Among 15 crystals that contain rubidium, I searched for the one whose formation energy is -1.19 eV/atom, with a tolerance of 0.09 eV/atom. I calculated the formation energy for each candidate in turn using PBE in the unnamed plane-wave code. The following table shows the volume per atom of the candidates, as known from earlier calculations.

\begin{tabular}{lr}
\hline
candidate & volume per atom (Å³) \\
\hline
RbPH2O4 (I-42d) & 13.7 \\
Rb5AuSe3 (P-62m) & 42.8 \\
Rb2LiAu3 (P-3m1) & 33.8 \\
RbTlSnF6 (P3m1) & 18.4 \\
Cs2Rb2BrCl3 (P4mm) & 35.9 \\
RbYV2O6 (P4/mmm) & 11.4 \\
Rb2SnBr3Cl3 (Fmm2) & 34.5 \\
Rb2Cd2I3Cl3 (P-4m2) & 36.6 \\
RbBiO2 (C2/c) & 22.9 \\
RbCl (rock salt) & 37.6 \\
Rb2As3 (Fmmm) & 37.2 \\
Rb2SnF6 (P-3m1) & 18.4 \\
Rb2HfI3Cl3 (Fmm2) & 40.0 \\
Rb2Bi3 (Fmmm) & 44.6 \\
Rb2PtBr3Cl3 (R3m) & 32.4 \\
\hline
\end{tabular}

Since earlier results for crystals that contain rubidium show that a larger volume per atom mostly means a higher formation energy, I used the volume per atom to decide where to look next. My first calculation was for RbYV2O6, with a result of -2.51 eV/atom. The value was too low. I therefore picked Rb2PtBr3Cl3, with a larger volume per atom of 32.4 Å³, and got -1.20 eV/atom. I took this crystal as the answer, having made two runs.